### Pressure required for a given lattice parameter a of Ga3InSe3S (P3m1)

The question is which pressure gives Ga3InSe3S (P3m1) a lattice parameter a of 3.7391 Å, allowing 0.0050 Å. It is settled by r2SCAN+D3(BJ) calculations in VASP 6.6.1. The data cover the settings 0, 1.5, 3, 4.5 and 6 GPa and no others.

The first run, at 4.5 GPa, gives 3.6856 Å. At this point the value is too low. From physics, pressure usually shortens the lattice parameters, so 1.5 GPa comes next, with a result of 3.7390 Å. Here the result is close enough to 3.7391 Å to fall within the tolerance, which ends the search.